### Selecting from crystals of three elements by volume per atom

Among 10 crystals of three elements, we look for a volume per atom of 24.12 Å³, to within 0.50 Å³, running MACE-MPA-0+D3(BJ) in MACE 0.3.16 for one candidate after another.

For guidance, the known mean atomic mass of each candidate appears in the following table.

| candidate | mean atomic mass (u) |
|---|---|
| ZnHgO2 (P-4m2) | 74 |
| AlGa2N3 (I-4m2) | 35 |
| LiAsSe2 (Cm) | 60 |
| HfTi3O8 (Immm) | 38 |
| InAgS2 (I-42d) | 72 |
| ScTaO4 (P-4m2) | 48 |
| MgGeN2 (R-3m) | 31 |
| ZrTiO4 (P2_1/c) | 34 |
| Y4S5O (Cm) | 53 |
| Al5Ga3As8 (P3m1) | 59 |

Earlier results for crystals of three elements show that those with a higher mean atomic mass mostly have a larger volume per atom. This guides the choice.

With Al5Ga3As8 as the starting point, the result is 22.93 Å³. Below target, so the search moves to a higher mean atomic mass: LiAsSe2 at 60 u gives 20.58 Å³. The result for LiAsSe2 moved away from the target, against the rule of thumb, so mean atomic mass is not all that counts. The search goes on. Since the result falls short of the target, InAgS2 follows, with a higher mean atomic mass of 72 u, and yields 24.35 Å³. That matches the target of 24.12 Å³, so this is the crystal the search was looking for. Total: three runs.